Among 11 crystals that contain germanium, I am looking for one with a mean nearest-neighbour distance of 2.35 Å, within 0.03 Å. I calculate the mean nearest-neighbour distance one candidate at a time with PBEsol in the unnamed plane-wave code.

The following table lists the known mean atomic mass for each candidate.

<table>
<tr><th>candidate</th><th>mean atomic mass (u)</th></tr>
<tr><td>HfVGe2 (P4/mmm)</td><td>93.67</td></tr>
<tr><td>CuGe2As3 (Cc)</td><td>72.26</td></tr>
<tr><td>Si3Ge3N8 (C2)</td><td>29.59</td></tr>
<tr><td>Si3Ge3SnC (Amm2)</td><td>54.11</td></tr>
<tr><td>Pt4SiGe (P4/mmm)</td><td>146.84</td></tr>
<tr><td>LaYGe2O7 (C2)</td><td>44.10</td></tr>
<tr><td>ZrHfSi3GeN8 (Pm)</td><td>38.48</td></tr>
<tr><td>LiScGe (P6_3mc)</td><td>41.51</td></tr>
<tr><td>GeSn2TeSe3 (P1)</td><td>96.37</td></tr>
<tr><td>PdPtGe2 (Pmn2_1)</td><td>111.69</td></tr>
<tr><td>ZnGeO3 (R3c)</td><td>37.20</td></tr>
</table>

Earlier results for crystals that contain germanium show that those with a higher mean atomic mass mostly have a larger mean nearest-neighbour distance, and I used this to guide my choice.

The first calculation, for Pt4SiGe, gives 2.47 Å. Above target, so the next candidate is PdPtGe2, with a lower mean atomic mass of 111.69 u. It gives 2.48 Å. Against the rule of thumb, PdPtGe2 took the result further from the target. The mean atomic mass is clearly not the only factor, and the search goes on. Since the result is too high, I moved to GeSn2TeSe3, whose mean atomic mass is lower at 96.37 u. The result is 2.74 Å. The result for GeSn2TeSe3 moved away from the target, against the rule of thumb, so the mean atomic mass is not all that counts. I continue the search. Since the result is too high, I moved to Si3Ge3SnC, whose mean atomic mass is lower at 54.11 u. The result is 2.18 Å. From a linear estimate over the last two runs, the mean atomic mass should be about 66.94 u. The closest remaining candidate is CuGe2As3 at 72.26 u, which gives 2.36 Å. I therefore ended the search here, since this is the crystal I set out to find.